**Dependence of the mean nearest-neighbour distance of InO (I4/mmm) on share of In replaced by Al**

For InO (I4/mmm), the share of In replaced by Al is sought that gives a mean nearest-neighbour distance of 1.936 Å to within 0.006 Å. Each setting is evaluated with SG4 in VASP 6.6.1. Calculations are available only at 0, 25, 50, 75 and 100 %, so the question can be answered only for these settings.

The search begins at 100 %, where the result is 1.921 Å. Because the opening run at the extreme end of the range already produced a value below the target, the search could move in one direction only. At 50 % the result was 1.981 Å.

With the target enclosed by the values at 50 % and 100 %, a run at the intermediate setting 75 % follows. The result is 1.935 Å. After three runs, the setting 75 % yields 1.935 Å, which meets the target of 1.936 Å. From interpolation between the runs, a value of exactly 1.936 Å is expected at about 74.5 %.